At which share of Mg replaced by Li does the lattice parameter a of MgAg (CsCl type) reach 4.5045 Å, within 0.0100 Å? We answer this with PBEsol calculations in GPAW. Calculations are available only at 0, 33.3, 66.7 and 100 %.

At 33.3 %, the initial calculation yields 4.5722 Å. With the result above the target and only one point available, a run at 0 % tests the direction. It returns 4.6372 Å. A linear estimate from the last two points places the target near 68 %. We run the closest setting, 66.7 %, and obtain 4.5028 Å. The result is close enough to the target of 4.5045 Å, so no further runs are needed.